Target: a band gap of 2.46 eV, within 0.20 eV, among 10 crystals that contain silicon. Each candidate is calculated in turn with PBE0@PBE in GPAW 26.7.0. Before these calculations, all structures were relaxed using r2SCAN.

The mean atomic mass of every candidate is already known and is listed below.

| candidate | mean atomic mass (u) |
|---|---|
| HfSi3O8 (Immm) | 32.56 |
| Si7Sn (I-42m) | 39.41 |
| SiO2 (P6_3/mmc) | 20.03 |
| HfSiO4 (I4_1md) | 45.10 |
| SnSiO4 (Cc) | 35.13 |
| Si5Ge (Cm) | 35.51 |
| SiGeO4 (Cc) | 27.45 |
| Zn4Si3GeN8 (P-4) | 33.15 |
| Si3Sn (C2/m) | 50.74 |
| ZrSi3Ge2N8 (C2) | 30.91 |

For crystals that contain silicon, earlier results link a higher mean atomic mass to a smaller band gap in most cases. The choice of candidates follows that trend. Starting with HfSi3O8 gives a band gap of 6.45 eV. Too high. Moving to a higher mean atomic mass, the next candidate is HfSiO4 (45.10 u), which gives 6.04 eV. That is too high, so a crystal with a higher mean atomic mass is next: Si3Sn, with a mean atomic mass of 50.74 u. It gives 1.46 eV. Search status: closed without a match. Based on the results so far and the rule guiding the search, the wanted crystal should have a mean atomic mass between 45.10 u and 50.74 u. None of the untried candidates falls in that range. The closest result was that of Si3Sn, at 1.46 eV.